## Which of the point defects in crystals that contain tellurium has the wanted change in volume per atom?

Using PBEsol in the unnamed code, we search 14 point defects in crystals that contain tellurium for one with a change in volume per atom of -1.561 %, allowing a deviation of 0.100 %. Candidates are calculated one at a time.

From earlier calculations, the candidates have the following values of distance to the site's neighbours.

```json
[
  {"candidate": "Ni3TeO6", "crystal structure": "R3", "defect": "Nb-doped, cell of 40 atoms", "mean distance to neighbours (Å)": 2.0057},
  {"candidate": "Mg2InAgTe4", "crystal structure": "I-42m", "defect": "Ge-doped, cell of 32 atoms", "mean distance to neighbours (Å)": 2.7454},
  {"candidate": "PbTe", "crystal structure": "rock salt", "defect": "3.7% Re", "mean distance to neighbours (Å)": 2.7452},
  {"candidate": "Cu2HgSnTe4", "crystal structure": "I-42m", "defect": "Bi-doped, cell of 32 atoms", "mean distance to neighbours (Å)": 3.0278},
  {"candidate": "Mg2AlAgTe4", "crystal structure": "I-42m", "defect": "S-doped, cell of 40 atoms", "mean distance to neighbours (Å)": 2.4615},
  {"candidate": "MnCd3Te4", "crystal structure": "Pmm2", "defect": "Bi-doped, cell of 32 atoms", "mean distance to neighbours (Å)": 2.8011},
  {"candidate": "ZnCdTe2", "crystal structure": "P3m1", "defect": "8.33% In", "mean distance to neighbours (Å)": 2.8548},
  {"candidate": "GeSn4Te4Se", "crystal structure": "Cm", "defect": "Sb-doped, cell of 30 atoms", "mean distance to neighbours (Å)": 3.1050},
  {"candidate": "ZnInAsTe", "crystal structure": "R3m", "defect": "Br-doped, cell of 28 atoms", "mean distance to neighbours (Å)": 2.8194},
  {"candidate": "GaIn3GeTe5", "crystal structure": "Imm2", "defect": "Bi-doped, cell of 30 atoms", "mean distance to neighbours (Å)": 2.9983},
  {"candidate": "ZnCuAgSnTe4", "crystal structure": "I-4", "defect": "Bi-doped, cell of 32 atoms", "mean distance to neighbours (Å)": 2.9697},
  {"candidate": "ZnCd3Te2S2", "crystal structure": "Cmm2", "defect": "Ga-doped, cell of 32 atoms", "mean distance to neighbours (Å)": 2.5212},
  {"candidate": "Ga2Ag2Te3S", "crystal structure": "C2", "defect": "As-doped, cell of 32 atoms", "mean distance to neighbours (Å)": 2.4916},
  {"candidate": "Zn5CdTe5S", "crystal structure": "P3m1", "defect": "Al-doped, cell of 48 atoms", "mean distance to neighbours (Å)": 2.6492}
]
```

The choice of candidate is guided by earlier results for point defects in crystals that contain tellurium, in which a larger distance to the site's neighbours mostly came with a larger change in volume per atom.

We begin with Al-doped Zn5CdTe5S. Its change in volume per atom comes out as -0.075 %. The value lies above the target. We therefore choose a crystal with a smaller distance to the site's neighbours, namely S-doped Mg2AlAgTe4 (2.4615 Å), which gives -1.923 %. Drawing a straight line through the previous two points, the target should be near a distance to the site's neighbours of 2.4983 Å. The nearest remaining candidate is As-doped Ga2Ag2Te3S, at 2.4916 Å, which gives -1.565 %. This result meets the tolerance, so this crystal is the one we wanted.